## Solution: tuning the effective hole mass of Al2Ga2SiO8 (Cm) through the biaxial strain in the (001) plane

Question: for which biaxial strain in the (001) plane is the effective hole mass of Al2Ga2SiO8 (Cm) equal to 3.59 mₑ, within 0.01 mₑ? I settle it with calculations at the PBEsol level in VASP. I can only carry out calculations at -0.75, 0, +0.75 and +1.5 % and at no other setting.

A first run at 0 % yields 3.56 mₑ.

The value is below the target. To learn which direction raises it, I run a second point at −0.75 % and get 3.63 mₑ.

Since −0.75 % and 0 % are adjacent settings whose results straddle the target of 3.59 mₑ, and both fall outside the tolerance, no setting succeeds. I report 0 % as the closest, with 3.56 mₑ, and an interpolated estimate of about −0.32 %.